# Adjusting pressure to reach a target lattice parameter a in Zn3Cu3S5O (P3m1)

Using PBE+D3(BJ) in VASP, runs on Zn3Cu3S5O (P3m1) are made at several values of pressure until the lattice parameter a comes to 3.70 Å, within 0.01 Å. The accessible settings are limited to 0, 1, 2 and 3 GPa, and the answer is therefore confined to these values.

The initial run at 0 GPa returned 3.72 Å.

It is known that pressure usually shortens the lattice parameters. As the present value is too high, the search moved to 2 GPa, which gave 3.67 Å.

The last two results, joined by a straight line, indicate roughly 0.8 GPa. At 1 GPa, the closest setting, the result was 3.70 Å.

The result agrees with the target of 3.70 Å within the tolerance, so no further runs are needed. The search took three runs.